Target: an in-plane stress of -3.6 GPa for HfTiGe2O8 (C2/m), to within 0.8 GPa, by varying the biaxial strain in the (010) plane. Calculations were done with PBEsol in GPAW. Only -2, -1, +1 and +2 % can be used as settings for the runs.

We started at +2 %, which gives 7.1 GPa.

At this stage the value is too high. Given that more stretching needs more tensile stress, the next setting is +1 %, at 3.7 GPa.

A straight line through the last two runs reaches the target at about -1.1 %. The nearest available setting is -1 %, which gives -4.1 GPa.

With -4.1 GPa at -1 %, the target of -3.6 GPa is met after three runs.